Among 10 crystals that contain tantalum, we search for one with a density of 7.4 g/cm³, within 0.2 g/cm³. Candidates are calculated one at a time with PET-OMat-S+D3(BJ) in UPET.

Each candidate's mean atomic mass is already available, as listed below.

| candidate | structure | mean atomic mass (u) |
|---|---|---|
| TaIrTe4 | Pmn2_1 | 147.3 |
| TaNbO5 | I4mm | 50.6 |
| Ta3SbO10 | Pm | 58.9 |
| Ta2Mo2O11 | R-3m | 48.7 |
| Sr2ScTaO6 | P4/mmm | 49.7 |
| TaNb2BiO10 | P-4 | 52.6 |
| TaNO | P2_1/c | 70.3 |
| TaNbV2O10 | Pm | 38.3 |
| TaCu3Se3S | R3m | 80.1 |
| Ta3VO10 | Pm | 53.8 |

For crystals that contain tantalum, earlier results show mean atomic masses and densities rising together in most cases, and the choice of candidates follows this.

We start with TaNbO5, which gives 4.3 g/cm³. The result is too low. Next is TaCu3Se3S, whose mean atomic mass is higher (80.1 u), giving 6.3 g/cm³. To raise the result, TaIrTe4 is chosen for its higher mean atomic mass of 147.3 u. It gives 9.7 g/cm³. No untried candidate has a mean atomic mass between 80.1 u and 147.3 u, the interval that the results and the search rule give for a target of 7.4 g/cm³. The search therefore stops here. The nearest value was 6.3 g/cm³, for TaCu3Se3S.